Exercise: tuning the mean nearest-neighbour distance of MgSiP2 (I-42d) through the strain along [110] under uniaxial stress

Problem: at which strain along [110] under uniaxial stress does the mean nearest-neighbour distance of MgSiP2 (I-42d) reach 2.308 Å, within 0.001 Å? We answer this with calculations using HSE06 in VASP. Runs are possible only at the settings -4.5, -3, -1.5 and 0 %.

Step 1: run at 0 %. The value is 2.320 Å. The value so far is too high. We know that stretching a crystal usually moves its atoms apart. This tells us which side to search. The next setting is -3 %, and it gives 2.308 Å. The result agrees with the target 2.308 Å within the tolerance. We stop after two runs.